Task: find the pressure at which the lattice parameter c of Ta3NbO10 (Amm2) reaches 9.2551 Å, within 0.0100 Å. Calculations use PBEsol in the unnamed plane-wave code. The available settings are limited to 0, 1.5, 3 and 4.5 GPa, and no runs are possible in between.

A first run at 0 GPa gives a value of 9.4686 Å. Status: the value is too high. It is known that pressure usually shortens the lattice parameters. Setting 3 GPa lies on the side this indicates, and its result is 9.3266 Å. By a linear estimate the target lies at about 4.5 GPa. The nearest setting, 4.5 GPa, is run next and gives 9.2588 Å. The search ends here, since the result is close enough to the target. Total: three runs.